# A search of crystals that contain nitrogen for a given mean nearest-neighbour distance

Problem: find one of 12 crystals that contain nitrogen with a mean nearest-neighbour distance of 1.922 Å, allowing 0.020 Å. Calculations use MS2 in VASP 6.6.1, one candidate at a time. The mean atomic mass is already known for each candidate:

| candidate | mean atomic mass (u) |
|---|---|
| ScIn3N4 (Pc) | 56 |
| NbN (wurtzite) | 53 |
| ScGaN2 (Pmmn) | 36 |
| AlMo2N3 (R32) | 43 |
| HfNbCN (P4/mmm) | 74 |
| Si3N4 (P6_3/m) | 20 |
| Ca3BN3 (P4/mmm) | 25 |
| Si3N4 (I-43d) | 20 |
| ScIn3N4 (P3m1) | 56 |
| Sn3N4 (P6_3/m) | 59 |
| ZrWN2 (P-6) | 76 |
| HfN (zinc blende) | 96 |

The choice is guided by a trend seen in earlier results for crystals that contain nitrogen: a higher mean atomic mass mostly comes with a larger mean nearest-neighbour distance.

We begin with AlMo2N3 and obtain 2.084 Å. This result is too high. A crystal with a lower mean atomic mass is tried next. That is Si3N4 (P6_3/m), with a mean atomic mass of 20 u. It gives 1.732 Å. The line through the two most recent results reaches the target near a mean atomic mass of 32 u. We take ScGaN2 (36 u) and obtain 2.132 Å. A linear estimate based on the last two runs points to a mean atomic mass of about 28 u. Ca3BN3, at 25 u, is the nearest remaining choice and gives 1.911 Å. Since this agrees with the target 1.922 Å, the crystal sought has been found.